## Adjusting the pressure to set the minimum direct gap of ScInN2 (R-3m)

To determine at which pressure the minimum direct gap of ScInN2 (R-3m) comes to 2.35 eV (within 0.01 eV), we performed a series of PBE calculations with CP2K 2026.2. Runs can be carried out only at 0, 2, 4 and 6 GPa, with no intermediate settings.

The search starts at 0 GPa with a result of 2.27 eV. With the first run placed at one end of the range of settings and its result too low, all remaining candidates lie on a single side. Among them, 4 GPa comes next, and it gives 2.44 eV.

From a straight line through the last two points, the target should lie at roughly 1.9 GPa. The run at 2 GPa, the nearest setting available, yields 2.35 eV. With this result inside the tolerance, the search stops, having taken three runs in total.